The question here concerns LiLaMo2O8 (I-4): for what pressure is its lattice parameter c equal to 11.5535 Å, within 0.0200 Å? I address it with PBE, as implemented in SIESTA. Calculations are available only at the following settings: 0, 2, 4 and 8 GPa.

The first run, at 8 GPa, gives 11.0490 Å. The value so far is too low. Since pressure usually shortens the lattice parameters, I move to 2 GPa, which gives 11.4049 Å.

A straight line through the last two runs reaches the target at about −0.5 GPa. The nearest available setting is 0 GPa, and there I obtain 11.5476 Å. This meets the target of 11.5535 Å within the tolerance, which concludes the search.

All of the runs discussed so far appear in the table that follows, in the order in which I performed them.

| pressure (GPa) | c (Å) |
|---|---|
| 8 | 11.0490 |
| 2 | 11.4049 |
| 0 | 11.5476 |